The task is to find the share of Te replaced by S at which CdTe (zinc blende) has a shear modulus of 34.20 GPa, give or take 1.00 GPa. We use Stillinger-Weber in LAMMPS and try one setting after another. Only 0, 25, 50, 75 and 100 % are available as settings for the runs, and any answer must be chosen from among them.

We begin with a first run at 0 %, which gives 19.92 GPa.

Since the first run sat at the edge of the available settings and its value was too low, all remaining candidates lie on one side. Of these, 50 % comes next, and it gives 26.36 GPa.

That step helped, though not enough. Going further, to 100 %, we get 41.66 GPa.

From a linear estimate based on the latest two runs, the target should be reached at about 76 %. We choose 75 % as the nearest setting and obtain 33.65 GPa.

That result is close enough to the target, 34.20 GPa, and the search ends after four runs.

For reference, here are all of these runs again, in the order they were made.

```
share replaced (%),shear modulus (GPa)
0,19.92
50,26.36
100,41.66
75,33.65
```